Biaxial strain in the (0001) plane as a means of setting the strain normal to the plane of Al4In2SbN5 (P3m1)

This study identifies, by calculation, the biaxial strain in the (0001) plane required for the strain normal to the plane of Al4In2SbN5 (P3m1) to equal -0.401 % within 0.090 %. All runs use LDA as implemented in SIESTA 5.4.2. Runs are available exclusively at -2, -1, +1 and +2 %, and no intermediate settings were examined.

Starting at -2 %, we obtain 0.849 %. The present value is too high. Because a crystal that is stretched in a plane usually gets thinner across it, the appropriate next setting is -1 %, and this yields 0.433 %.

A linear estimate from the two latest runs gives approximately +1.0 %. Running at the nearest available setting, +1 %, yields -0.434 %. Agreement with -0.401 % is thus achieved within the tolerance, concluding the search after three runs.

For reference, the complete set of runs is given below in order of execution.

```
strain (%)  normal strain (%)
-2                      0.849
-1                      0.433
1                      -0.434
```